For LuScBr2O2 (P4mm), the question is which biaxial strain in the (001) plane yields a maximum zone-centre phonon frequency without LO shift of 579.2 cm⁻¹, within 2.0 cm⁻¹. The answer is sought through SevenNet-l3i5+D3(BJ) calculations performed with SevenNet 0.13.0. Only the settings -3.6, -2.4, -1.2 and 0 % are accessible to the calculations.

Starting at 0 %, the value obtained is 568.6 cm⁻¹.
An extreme setting was used for the first run, and the resulting value fell short of the target. The remaining settings all lie on one side of it. Of these, −1.2 % came next and gave 580.2 cm⁻¹.
This lies within the tolerance, and the search ends here.